Among 10 crystals of three elements, one with a band gap of 1.780 eV (tolerance 0.200 eV) is sought. Each candidate is calculated in turn with r2SCAN+rVV10+SOC in the unnamed code. From earlier calculations, the candidates have the following formation energies.

```
candidate  structure  formation energy (eV/atom)
Si2Sn3C3        P3m1                       0.580
CaHfF6         Fm-3m                      -4.137
Ga3InSe4        P3m1                      -0.651
Ga3InTe4        P3m1                      -0.397
Ga3InS4         P3m1                      -0.787
InAg2Sn       P4/mmm                       0.077
TaNbP2           P-6                      -0.501
CaTiF6         Fm-3m                      -3.926
TlAsF6           R-3                      -2.338
NbSiC2        P6_3mc                       0.036
```

Earlier results for crystals of three elements show that those with a higher formation energy mostly have a smaller band gap. This guides the choice.

TlAsF6 comes first and yields 5.122 eV. To come down, the search turns to a higher formation energy: Ga3InTe4 (formation energy -0.397 eV/atom) yields 0.544 eV. Linear estimate from the last two results: formation energy about -0.921 eV/atom. Closest remaining: Ga3InS4 at -0.787 eV/atom, result 1.731 eV. This crystal is therefore the answer, found after three runs.